The question here is at which share of In replaced by Sc the density of Al2GaInP4 (Pm) reaches 3.45 g/cm³, within 0.05 g/cm³. We answer it with LDA calculations in Quantum ESPRESSO 7.5. The available settings are limited to 0, 33.3, 66.7 and 100 %.

The first calculation is done at 66.7 %. It comes out at 3.11 g/cm³.

The result falls short of the target, but one point alone gives no direction. A second run at 100 % yields 2.88 g/cm³.

We went in the wrong direction, so we turn around and calculate at 33.3 %. The result is 3.35 g/cm³.

We are heading in the right direction, just not far enough yet. At 0 % the result is 3.58 g/cm³.

No setting reaches the target. The settings 0 % and 33.3 % are neighbours, and the target of 3.45 g/cm³ lies between their results, but neither result is within the tolerance. The closer one is 33.3 %, with 3.35 g/cm³. A straight line between the two results would reach the target at about 19 %.